MgZn2O3 (P3m1): matching a target volume per atom by adjusting the strain along [11-20] under uniaxial stress

Using the unnamed code with r2SCAN, we search for the strain along [11-20] under uniaxial stress at which MgZn2O3 (P3m1) has a volume per atom of 11.77 Å³, to within 0.01 Å³. Runs can be done at -1.2, 0, +1.2 and +2.4 %, but not at any setting in between or beyond.

A first calculation at 0 % yields 11.81 Å³. The current result is too high. Given that stretching a crystal usually gives it more volume, the setting -1.2 % is the sensible next step, and it yields 11.77 Å³. That meets the target of 11.77 Å³. The search is complete after two runs.